Among 8 crystals that contain bismuth, one with a density of 8.2 g/cm³ is sought. The tolerance is 0.1 g/cm³. Candidates are calculated one after the other with PBE+D3(BJ) in VASP.

Each candidate's mean atomic mass is given in the following table.

\begin{tabular}{lr}
\hline
candidate & mean atomic mass (u) \\
\hline
BiP (zinc blende) & 120 \\
Bi2Sb4Te7Se2 (C2/m) & 130 \\
BiSb2AsTe3Se3 (Pm) & 115 \\
LiBiCl4 (C2/m) & 60 \\
Bi4Sb4Te6Se3S3 (Pm) & 121 \\
Bi2Te (P-3m1) & 182 \\
BiSbSe2S (R3m) & 104 \\
BiSbTe2Se (P2/m) & 133 \\
\hline
\end{tabular}

Among crystals that contain bismuth, a higher mean atomic mass mostly goes with a higher density. Earlier results show this. The choice of candidate follows from it.

The opening candidate is BiSb2AsTe3Se3, with a result of 6.7 g/cm³. The value falls short. A higher mean atomic mass should help. BiSbTe2Se has 133 u and gives 7.2 g/cm³. A linear estimate from the last two results points to a mean atomic mass near 169 u. The closest candidate left is Bi2Te, with 182 u. Its result is 9.0 g/cm³. In total, three runs were made. None produced the wanted crystal. Judging by the results and the guiding rule, the mean atomic mass sought lies between 133 u and 182 u. No remaining candidate has a mean atomic mass in that span. The closest value, 9.0 g/cm³, belongs to Bi2Te.